# Crystals that contain gallium screened for a target density

Task: among 12 crystals that contain gallium, find one with a density of 9.679 g/cm³ ± 0.200 g/cm³. Candidates are calculated one by one with SevenNet-l3i5 in SevenNet 0.13.0. Known mean atomic masses of the candidates:

| candidate | mean atomic mass (u) |
|---|---|
| GaFe6Sn (P-6m2) | 65 |
| ScAlGa2O6 (R3) | 31 |
| GaP (rock salt) | 50 |
| Ga2InAs3 (Cm) | 80 |
| Al2Ga2GeO8 (Cm) | 30 |
| SmGa3Pt (I-4m2) | 111 |
| GaIn5SbAs4P (Cm) | 91 |
| GaRu (CsCl type) | 85 |
| AlGa3P4 (P3m1) | 45 |
| GaAlSb2 (C222) | 85 |
| Ga2InAs2P (P3m1) | 73 |
| GaInSbP (Pmm2) | 84 |

Previous results show that, for crystals that contain gallium, the mean atomic masses and densities mostly rise together: a higher mean atomic mass goes with a higher density. The choice was made accordingly.

1. For ScAlGa2O6, taken first, the density is found to be 5.038 g/cm³.
2. This is too low, so a crystal with a higher mean atomic mass is taken next: GaAlSb2, with 85 u. It gives 5.888 g/cm³.
3. The value falls short of the target. A higher mean atomic mass is chosen, that of SmGa3Pt (111 u), giving 9.671 g/cm³.

This result meets the target of 9.679 g/cm³, so the crystal sought has been found, after three runs.